This part looks for a crystal among 10 crystals of three elements whose band gap is 2.314 eV, with a tolerance of 0.200 eV. Candidates are calculated one after the other with PBEsol+D3(BJ), using VASP. A separate method, r2SCAN, was used to relax the crystal structures before these calculations were made. For every candidate, the mean atomic mass is already available, as shown below.

```
candidate         mean atomic mass (u)
In3Cu5O4 (P2)                    60.52
AlInAs2 (I-42d)                  72.91
AlInP2 (I-42d)                   50.94
MgZnO2 (Pmmn)                    30.42
MgCdO2 (Pmmn)                    42.18
NaMgF3 (Pnma)                    20.86
Al3InO6 (R-3)                    29.18
MgHgO2 (Pmmn)                    64.22
Cu3AsSe4 (I-42m)                 72.68
CdSnAs2 (I-42d)                  95.24
```

Among crystals of three elements, the band gap has mostly been found to decrease as the mean atomic mass becomes higher in earlier results, so this helped decide which candidate to try next.

AlInP2 is calculated first, with a result of 1.577 eV. Since the result is below the target, a crystal with a lower mean atomic mass is chosen next. This is MgCdO2, whose mean atomic mass is 42.18 u, and it gives 1.034 eV. With MgCdO2, the value moved away from the target instead of closer, which shows that the mean atomic mass does not decide everything. The search therefore continues. Since the result is below the target, a crystal with a lower mean atomic mass is chosen next. This is Al3InO6, whose mean atomic mass is 29.18 u, and it gives 3.774 eV. A straight line through the two latest results points to a mean atomic mass near 36.11 u. The remaining candidate closest to this is MgZnO2 (30.42 u). The calculation yields 2.327 eV. This is within the tolerance of the target, so this crystal is the one that was looked for.